Goal: find which of 10 crystals that contain nickel has a bulk modulus of 223 GPa, within 3 GPa. We calculate the bulk modulus one candidate at a time with SevenNet-l3i5 in SevenNet 0.13.0.

The table lists the volume per atom of every candidate, taken from earlier calculations.

| candidate | volume per atom (Å³) |
|---|---|
| VFeNiGe (F-43m) | 11.914 |
| MnFeNi (I4mm) | 10.835 |
| Ni5Pd (P-6m2) | 11.742 |
| Ni2RuSi6 (I4/mmm) | 13.917 |
| Al4CoNi2Pt (P4mm) | 12.618 |
| NiRuGe2 (P2_1) | 13.966 |
| Fe2Ni5Pt (P4/mmm) | 11.760 |
| Fe4Co2NiPt (Cmmm) | 11.887 |
| Mn3Ni3Sn2 (Amm2) | 13.706 |
| AlNi5As (P4/mmm) | 12.310 |

The choice follows a trend from earlier results: in crystals that contain nickel, the volume per atom and bulk modulus mostly move in opposite directions, so a larger volume per atom points to a lower bulk modulus.

First candidate: NiRuGe2. Its bulk modulus comes out at 140 GPa. The result lies below the target. Next is Al4CoNi2Pt, whose volume per atom is smaller (12.618 Å³), and it yields 172 GPa. Since the value is too low, we try Fe2Ni5Pt, which has a smaller volume per atom (11.760 Å³). Result: 180 GPa. Below target, so a smaller volume per atom is next: MnFeNi (10.835 Å³) gives 371 GPa. A straight line through the last two results puts the target at a volume per atom of about 11.552 Å³. Of the candidates left, Ni5Pd comes nearest (11.742 Å³) and gives 222 GPa. This crystal fits 223 GPa, so the search closes after five runs.